The aim is to determine the biaxial strain in the (010) plane at which the band gap of SnO2 (Pbcn) reaches 1.418 eV to within 0.030 eV. The question is addressed through calculations with PBEsol in FLEUR MaX-R8.1. Runs were possible at -2, -1, 0, +1 and +2 % only, and the discussion below is confined to these settings.

At 0 %, the initial calculation yields a value of 1.215 eV.

The value lies below the target. To establish the direction of the dependence, the calculation is repeated at -2 %, where the result is 1.429 eV.

This meets the target: at -2 %, the value is 1.429 eV, after two runs in total.